**Which value of the pressure gives AlH3 (R-3c) the wanted band gap**

Using HSE06@PBE in GPAW, we searched for the pressure at which AlH3 (R-3c) has a band gap of 3.893 eV, within 0.010 eV. Structural relaxation had been done with PBEsol before these calculations. Only 0, 1.5, 3, 4.5 and 6 GPa are available as settings for the runs.

A first calculation at 0 GPa yields 3.633 eV. Since the first run used an extreme setting and came out too low, the search could only continue in one direction. 3 GPa was next and gave 3.822 eV. A straight line through the last two runs reaches the target at about 4.1 GPa. The nearest available setting is 4.5 GPa, which gives 3.864 eV. A straight line through the last two runs points to about 5.5 GPa. The run at 6 GPa, the nearest setting, gives 3.898 eV. The result is close enough to 3.893 eV, so no further runs were needed.